The pressure that gives ZrCo6Si3Ge3 (P-6m2) a chosen mean nearest-neighbour distance

This search looks for the pressure that brings the mean nearest-neighbour distance of ZrCo6Si3Ge3 (P-6m2) to 2.372 Å. A deviation of up to 0.001 Å is accepted. All runs use r2SCAN in VASP 6.6.1. Runs were possible only at the settings 0, 1.5, 3 and 6 GPa.

A first calculation at 3 GPa returns 2.369 Å. The result so far is too low. It is known that pressure usually brings the atoms closer together. The next run therefore uses 0 GPa. It gives 2.378 Å.

By a linear estimate, the target lies at roughly 2.0 GPa. The run is made at 1.5 GPa, the nearest available setting. It returns 2.373 Å. This is close enough to the target value of 2.372 Å. The search therefore ends.